## The pressure at which ReMoN2O2 (Pc) has the wanted lattice parameter c

Goal: find the pressure at which ReMoN2O2 (Pc) has a lattice parameter c of 5.209 Å (±0.001 Å). All runs used PBE in VASP 6.6.1. Runs are only available at 0, 2, 4 and 6 GPa.

At 0 GPa the result is 5.230 Å.

So far the result is too high. Because pressure usually shortens the lattice parameters, the setting moves to 2 GPa, which gives 5.223 Å.

A linear estimate from the last two runs points to about 6.0 GPa, so I ran the nearest setting, 6 GPa: 5.209 Å.

Close enough to 5.209 Å, so that ends the search after three runs.

The table lists every run from above in the order it was made.

| pressure (GPa) | c (Å) |
|---|---|
| 0 | 5.230 |
| 2 | 5.223 |
| 6 | 5.209 |